Calculations with PET-OMAD-S in UPET show at which biaxial strain in the (001) plane the mean nearest-neighbour distance of Al2Ga2As3P (P-4m2) comes to 2.4213 Å, within 0.0008 Å. Only the settings -1, -0.5, 0, +0.5 and +1 % are available for runs.

The first run, at 0 %, gives 2.4253 Å. The current result is too high. Because stretching a crystal usually moves its atoms apart, the search turned to −1 %, which gave 2.4171 Å.

The last two runs define a straight line. It meets the target near −0.49 %. The nearest setting we can use is −0.5 %, which gives 2.4212 Å. The result lies within the tolerance. No further runs are needed.